For Na2MnNiO4 (I-4m2), the biaxial strain in the (100) plane is sought at which the mean nearest-neighbour distance equals 1.917 Å to within 0.001 Å. The calculations employ PBEsol and were run in VASP 6.6.1. Only the settings -2.4, -1.6, -0.8 and 0 % are open to calculation in the present work.

The initial run was made at 0 % and produced 1.935 Å. The value obtained so far is too high. Since stretching a crystal usually moves its atoms apart, the next run was made at -1.6 %, which gives 1.917 Å. The result is within the tolerance, so no further runs are required.